# Matching a target density of states near the Fermi level within a set of crystals that contain titanium

Out of 9 crystals that contain titanium, which one has a density of states near the Fermi level of 0.32 states/eV per atom, to within 0.02 states/eV per atom? I calculated the candidates one by one with PBE in SIESTA. Before these calculations, the structures had been relaxed with a different method, r2SCAN. As a guide, the mean atomic mass of all candidates is listed here.

```
candidate                 mean atomic mass (u)
YTiO3 (cubic perovskite)                  37.0
TiNbAlC (P-3m1)                           44.9
TiSi (Pnma)                               38.0
Hf4TiC2N3 (R3m)                           82.8
TiCuRhW (P4mm)                            99.5
Ti4W2CN (P-3m1)                           73.1
TiTaSi2 (P4/mmm)                          71.2
TiTaCu2 (P-6m2)                           89.0
Ti2PdIrSi4 (Pm)                           63.3
```

For crystals that contain titanium, earlier results show that those with a higher mean atomic mass mostly have a higher density of states near the Fermi level. That helps decide which candidate to try next. For the first calculation I took TiTaSi2. The result is 0.62 states/eV per atom. Since the result is too high, I moved to a crystal with a lower mean atomic mass, namely TiNbAlC (44.9 u), which gives 0.31 states/eV per atom. That is within tolerance, so this crystal is the answer to the search.